The share of As replaced by Sb that gives Al3As2P (Cm) a chosen lattice parameter a

At which share of As replaced by Sb does the lattice parameter a of Al3As2P (Cm) come to 17.90 Å, within 0.05 Å? Calculations with PBE in CP2K answer this. Only the settings 0, 25, 50, 75 and 100 % are available for this search.

A first run at 0 % returns 17.43 Å. The opening run takes the outermost setting and falls short of the target. No setting lies further out, so the next candidate is 25 %. It gives 17.67 Å.

By a linear estimate from the last two runs, the target lies at about 49 %. At the nearest setting, 50 %, the result is 17.91 Å. This result is close enough to 17.90 Å, and the search ends after three runs.